To find the crystal among 12 crystals of space group R3m whose Debye temperature is 284 K, within 10 K, the candidates were calculated one by one with MACE at the MACE-MPA-0 level. For each of the candidates, the mean nearest-neighbour distance had already been calculated previously, and the values are listed below.

| candidate | mean nearest-neighbour distance (Å) |
|---|---|
| Ga2In5Sb7 | 2.787 |
| Cu4GeP10 | 2.236 |
| Mg4HgSe2S3 | 2.521 |
| Al8P7N | 2.286 |
| Ge2TeSe | 2.767 |
| Y2ZnO4 | 2.124 |
| Al8C4S3O | 1.993 |
| EuTlSeS | 2.993 |
| MgMnSe2 | 2.573 |
| ZrHf4C4O | 2.272 |
| Ga4InAs5 | 2.501 |
| ZrTaSiN | 2.323 |

For crystals of space group R3m, earlier results indicate that a larger mean nearest-neighbour distance usually goes together with a lower Debye temperature. This helped in deciding which candidate to try.

1. I started with EuTlSeS, and its Debye temperature comes out as 154 K.
2. The value is below the target, so the search moves to a candidate with a smaller mean nearest-neighbour distance. This is Ge2TeSe, whose mean nearest-neighbour distance is 2.767 Å, and it gives 168 K.
3. As this is too low, a crystal with a smaller mean nearest-neighbour distance was needed, so Mg4HgSe2S3 (mean nearest-neighbour distance of 2.521 Å) came next and gave 236 K.
4. From a linear estimate based on the last two results, the target lies at a mean nearest-neighbour distance of about 2.347 Å. I therefore chose ZrTaSiN, the nearest remaining candidate with 2.323 Å, which gives 295 K.
5. Since the result is too high, I chose a crystal with a larger mean nearest-neighbour distance next, namely Ga4InAs5 (2.501 Å), and it gives 261 K.

Over five runs, no crystal with the desired properties turned up. According to the guiding rule and the values computed along the way, the mean nearest-neighbour distance of the wanted crystal ought to lie between 2.323 Å and 2.501 Å, but none of the remaining candidates does. The nearest value we reached was ZrTaSiN's, at 295 K.